Calculations with PET-OMat-S in UPET 0.3.1 serve to establish the biaxial strain in the (100) plane at which WMo3N2 (Imm2) attains a mean nearest-neighbour distance of 2.1010 Å, within 0.0020 Å. The available runs are restricted to the settings -1.6, -0.8, 0, +0.8 and +1.6 %.

The initial run is made at 0 % and gives 2.1130 Å. It is known that stretching a crystal usually moves its atoms apart. With the present value too high, the appropriate next setting is -0.8 %, and it gives 2.1011 Å. The result agrees with the target of 2.1010 Å within the tolerance, so no further run is needed.